This section looks for a volume per atom of 28.13 Å³, within 0.70 Å³, among 14 crystals that contain magnesium. We compute the volume per atom of each candidate separately, with r2SCAN in VASP 6.6.1.

The known mean atomic mass of the candidates is as follows.

| candidate | structure | mean atomic mass (u) |
|---|---|---|
| MgCu2S2 | I4/mmm | 43 |
| MgZn3O4 | P-43m | 36 |
| MgSn2SeS2 | I4/mmm | 67 |
| LuMgNO | P4/mmm | 57 |
| NaLiMg2F6 | Amm2 | 19 |
| BaMgSi | P4/nmm | 63 |
| MgZn2Te2Se | P3m1 | 82 |
| La2MgInAg4 | P4/mmm | 106 |
| Mg2BeCd2HgTe6 | Pm | 104 |
| MgZn3Cl8 | P1 | 42 |
| MgZnCdO3 | Cmc2_1 | 42 |
| Mg2Sc | P6_3/mmc | 31 |
| Mg2ZnCd3Te2Se4 | Cm | 85 |
| Y4MgZnS8 | F-43m | 50 |

The choice follows a trend seen in earlier results for crystals that contain magnesium. Those with a higher mean atomic mass mostly have a larger volume per atom.

The search begins with MgCu2S2, which gives a volume per atom of 15.51 Å³. Too low. The next candidate should have a higher mean atomic mass. MgZn2Te2Se, at 82 u, gives 28.05 Å³. This crystal meets the target of 28.13 Å³. No more candidates need testing.